Here we search 12 crystals of space group Cmmm for a Grüneisen parameter of 1.217, to within 0.040. Each candidate is calculated in turn with PBEsol, using VASP. The table below shows each candidate's Debye temperature, as found in earlier calculations.

```
candidate,elastic Debye temperature (K)
TaMo3,405
TiSi3O8,1033
VAl,582
Al3Pd5,388
ScAlIn2N4,622
ZrHfCo4Si4,541
Al3Ag,339
Al3Cu,445
Si3GeO8,1023
TaNbAl6,573
NbAl,459
TiMo3,431
```

For crystals of space group Cmmm, earlier data suggest the Debye temperature and the Grüneisen parameter mostly move in opposite directions: a higher Debye temperature usually means a smaller Grüneisen parameter. This steers the search.

For the first candidate, Al3Cu, the calculated Grüneisen parameter is 2.312. Too high, so the next pick has a higher Debye temperature. That is Si3GeO8, at 1023 K, and it comes out at 1.218. This is the crystal we were looking for, found after two runs.